# Search among crystals that contain chromium for a target density of states near the Fermi level

The question was which of 9 crystals that contain chromium had a density of states near the Fermi level of 0.31 states/eV per atom, within 0.03 states/eV per atom. It was answered by AM05 calculations in SIESTA 5.4.2, one candidate after another. Before the search, the volume per atom of each candidate was already known from earlier calculations:

```
candidate    structure  volume per atom (Å³)
CrMoN2          P4/mmm                   9.3
VCrP8               C2                  14.9
CrC          rock salt                   8.2
TaCrP8              C2                  15.8
TiCr3N2           Imm2                   9.7
CrMoN2           P-3m1                   8.9
Ta2NbV2CrC4         Pm                  11.1
Sr2CrFeSe6       Fm-3m                  23.2
NbCrP8              C2                  15.8
```

For crystals that contain chromium, earlier results indicated that the density of states near the Fermi level is mostly lower where the volume per atom is larger. This was used to pick candidates.

The search began with NbCrP8, whose density of states near the Fermi level came out as 0.27 states/eV per atom.

To raise the value, a smaller volume per atom was needed. Ta2NbV2CrC4, with a volume per atom of 11.1 Å³, came next and gave 0.57 states/eV per atom.

A straight line through the last two results put the target at a volume per atom of about 15.2 Å³. Of the crystals left, VCrP8 came nearest (14.9 Å³), and it gave 0.30 states/eV per atom.

The search ended here, since this crystal was the one being looked for.